For Sc3InN4 (Pm-3m), the lattice parameter a should come to 4.5322 Å, within 0.0009 Å, and the task is to find the share of N replaced by C that does this. Calculations are made with PBEsol in VASP. The setup allows runs at 0, 3.12, 6.25 and 12.5 %, with no settings in between or beyond these.

Starting at 12.5 %, the calculation gives 4.5418 Å. The starting point was the extreme setting, and the value it produced was too high. Because no setting lies further out, the remaining candidates are all on one side. Running 6.25 % gives 4.5317 Å. This lies within the tolerance of the target, so the search ends here. To reach exactly 4.5322 Å, the interpolation between runs suggests about 6.56 %.